**Searching crystals that contain cadmium for a target effective electron mass**

The task is to find which of 11 crystals that contain cadmium has an effective electron mass of 0.15 mₑ, to within 0.01 mₑ. We work through the candidates one by one. The calculations use PBEsol+U in VASP. The relaxation of the structures was done beforehand, with PBEsol.

We already have the band gap for each candidate from earlier calculations. Here they are.

\begin{tabular}{lrr}
\hline
candidate & structure & band gap (eV) \\
\hline
ZnCd3SeS3 & R3m & 1.114 \\
CdTiO3 & Imma & 2.356 \\
MgZn2CdSn2O8 & C2/m & 0.550 \\
CdCo2SnO6 & R3 & 1.524 \\
MgZnCd2Te4 & I-4 & 1.258 \\
Mg3Zn2CdSe3S3 & P31m & 1.923 \\
MgZnCd2Se4 & I-4 & 1.231 \\
MgZn2CdS4 & P3m1 & 1.764 \\
MgZnCd2Te2Se2 & P1 & 1.121 \\
MgCd3SeS3 & R3m & 1.349 \\
Mg3Zn2CdO6 & Cm & 1.662 \\
\hline
\end{tabular}

The choice was guided by earlier results for crystals that contain cadmium. In that group, those with a larger band gap mostly have a larger effective electron mass. We start with MgZnCd2Te4. The result is 0.10 mₑ. That value is too low. We move to a larger band gap and take MgCd3SeS3, whose band gap is 1.349 eV. The result is 0.14 mₑ. The value is close enough to 0.15 mₑ. This crystal is the answer.